Here the question is which of 15 films with (11-20) faces has an electron affinity of 4.404 eV, within 0.080 eV. To answer it, I calculate the electron affinity with PBE in VASP 6.6.1, one crystal at a time.

The following table lists the band gap for every candidate, as known from earlier calculations.

```
candidate	crystal structure	film	band gap (eV)
GaAlAs2(11-20)	R3m	6.1 Å	0.351
AlGaPN(11-20)	P3m1	5.2 Å	1.297
In5As2P3(11-20)	R3m	6.4 Å	0.660
In2PN(11-20)	P3m1	3.9 Å	1.508
Sc3AlN4(11-20)	R-3m	6.3 Å	1.162
MgCdS2(11-20)	R-3m	3.8 Å	1.588
ZnHgSeS(11-20)	P3m1	8.3 Å	1.344
SiC(11-20)	wurtzite	7.7 Å, H-capped	3.084
Si3Ge2Sn2C3(11-20)	R3m	3.6 Å	0.755
Cd5Te4Se(11-20)	R3m	4.6 Å	1.913
MnCdTe2(11-20)	R3m	4.6 Å	0.669
AlIn4Sb3As2(11-20)	R3m	9.0 Å	0.771
MgZn3Te2S2(11-20)	P3m1	4.2 Å	2.756
Al4GaSbAs4(11-20)	R3m	4.1 Å	1.746
In3SbAsP(11-20)	P3m1	6.6 Å	0.554
```

Among films with (11-20) faces, a larger band gap mostly goes with a smaller electron affinity, as earlier results show. This tells me which candidate to try.

The first candidate is SiC(11-20). Its electron affinity comes out as 2.070 eV. That is too low, so I turn to a crystal with a smaller band gap: In5As2P3(11-20), whose band gap is 0.660 eV. It gives 4.432 eV. This candidate is the one I wanted, found after two runs.